Calculations with G0W0@PBE in VASP show at which strain along [1-100] under uniaxial stress the band gap of AlBN2 (P3m1) comes to 5.409 eV, within 0.009 eV. These calculations start from structures relaxed beforehand with PBEsol. The calculations can be done at -2.25, -1.5, -0.75 and 0 % only.

A first run at 0 % gives 5.578 eV. The search started from an extreme setting. That run gave a value that was too high. All remaining settings therefore lie on one side. The next choice was −0.75 %, which gave 5.527 eV. By a linear estimate from the last two runs, the target lies near −2.49 %. The closest setting is −2.25 %. Its result is 5.407 eV. This meets the target of 5.409 eV within the tolerance. The search ends after three runs.